At which biaxial strain in the (001) plane does the band gap of Zr3HfO8 (P-4m2) come to 4.06 eV, within 0.02 eV? We find out with PW91 in SIESTA. Only a fixed set of settings is available: -0.8, 0, +0.8 and +1.6 %.

At 0 % the calculation gives 4.01 eV. This is below the target. We do not yet know the direction, so a second run at +0.8 % follows. It yields 3.86 eV.

The step makes things worse. We reverse and try −0.8 %. This gives 4.06 eV. This meets the target. At −0.8 % the value is 4.06 eV, close enough to 4.06 eV. The search takes three runs.